The aim was to find the strain along [100] under uniaxial stress at which La2TiO5 (Pnma) has a volume per atom of 15.495 Å³, to within 0.006 Å³, using PET-OMat-S+D3(BJ) calculations in UPET. Calculations are available only at 0, +0.8, +1.6 and +2.4 %, so the answer is limited to these settings.

The search began at 0 %, where the value is 15.370 Å³. It is known that stretching a crystal usually gives it more volume. As the value so far is too low, the search turned to +0.8 %, where the result was 15.411 Å³.

A linear estimate from the last two runs points to about +2.44 %. We used +2.4 %, as near to this as possible, and found 15.494 Å³. This lies within the tolerance around the target of 15.495 Å³, so the search ends after three runs.